# Search for a given density among crystals of four elements

The search looked for a density of 3.8 g/cm³, within 0.3 g/cm³, among 13 crystals of four elements. Each candidate was calculated in turn in VASP at the AM05 level.

For all candidates, the mean atomic mass was known beforehand:

```json
[
  {"candidate": "HfMoCN (R3m)", "mean atomic mass (u)": 75},
  {"candidate": "NaLi2AgSe2 (P-4m2)", "mean atomic mass (u)": 50},
  {"candidate": "BaSrHf2O6 (P4/mmm)", "mean atomic mass (u)": 68},
  {"candidate": "LaLuAl2O6 (I-42m)", "mean atomic mass (u)": 46},
  {"candidate": "Rb2LiFeF6 (P-3m1)", "mean atomic mass (u)": 35},
  {"candidate": "TiAlCuIr (F-43m)", "mean atomic mass (u)": 83},
  {"candidate": "Ta3Co3Si2Ge (P-6)", "mean atomic mass (u)": 94},
  {"candidate": "YSc2In2N5 (R-3m)", "mean atomic mass (u)": 48},
  {"candidate": "Al2GaSb2As (P3m1)", "mean atomic mass (u)": 74},
  {"candidate": "Ba2ZrTiSe6 (Pmm2)", "mean atomic mass (u)": 89},
  {"candidate": "Ca2TiSnO6 (P4/mmm)", "mean atomic mass (u)": 34},
  {"candidate": "MnAlNiSn (F-43m)", "mean atomic mass (u)": 65},
  {"candidate": "Ga3CuP2S2 (P-4m2)", "mean atomic mass (u)": 50}
]
```

The search was guided by a trend seen earlier for crystals of four elements: where the mean atomic mass was higher, the density was mostly higher as well.

For the first candidate, Al2GaSb2As, the result was 4.5 g/cm³.

A candidate with a lower mean atomic mass was needed because the result was too high. BaSrHf2O6, with 68 u, gave 8.0 g/cm³.

The value for BaSrHf2O6 ran against the rule of thumb. The mean atomic mass was therefore not the only factor. A candidate with a lower mean atomic mass was needed because the result was too high. Rb2LiFeF6, with 35 u, gave 3.6 g/cm³.

As this crystal met the target of 3.8 g/cm³, it was taken as the result of the search.